## Screening molybdenum vacancies for a given defect formation energy

Candidates: 13 molybdenum vacancies. Wanted: a defect formation energy of 5.339 eV, allowing 0.070 eV. Each is calculated in turn with PBE+D3(BJ) in VASP. Previously calculated outward shift of the neighbours per candidate:

```
candidate	crystal structure	defect	mean outward shift of neighbours (Å)
WMoTe2S2	P3m1	Mo vacancy (next to 6 S), cell of 35 atoms	0.19
Mo4Se7S	P3m1	Mo vacancy (site 3 of 4), cell of 35 atoms	-0.04
W2Mo2Se3S5	P3m1	Mo vacancy (site 1 of 2), cell of 35 atoms	0.07
VWMo2Se8	P-6m2	Mo vacancy, cell of 35 atoms	-0.03
TaMoTeS3	P3m1	Mo vacancy, cell of 23 atoms	0.02
WMoTeS3	P3m1	Mo vacancy, cell of 23 atoms	0.03
NbMoSe4	P-6m2	Mo vacancy, cell of 23 atoms	-0.07
WMo3Se2S6	P-6m2	Mo vacancy (site 1 of 2), cell of 35 atoms	0.05
WMoTe2Se2	P3m1	Mo vacancy, cell of 23 atoms	-0.07
VMoSe2S2	P-6m2	Mo vacancy, cell of 23 atoms	0.02
WMo3Se8	P-6m2	Mo vacancy (site 2 of 2), cell of 35 atoms	-0.03
Mo4Se3S5	P3m1	Mo vacancy (site 2 of 4), cell of 35 atoms	-0.11
NbMoSe2S2	P3m1	Mo vacancy, cell of 23 atoms	0.03
```

In earlier results for molybdenum vacancies, a higher defect formation energy was mostly found together with a larger outward shift of the neighbours. This steers the choice.

Started with the Mo vacancy in NbMoSe4. Its defect formation energy comes out at 4.966 eV.

The value is too low, so the next pick has a larger outward shift of the neighbours. The Mo vacancy in Mo4Se7S, with -0.04 Å, gives 5.375 eV.

Match found: this is the crystal that was looked for. Search closed.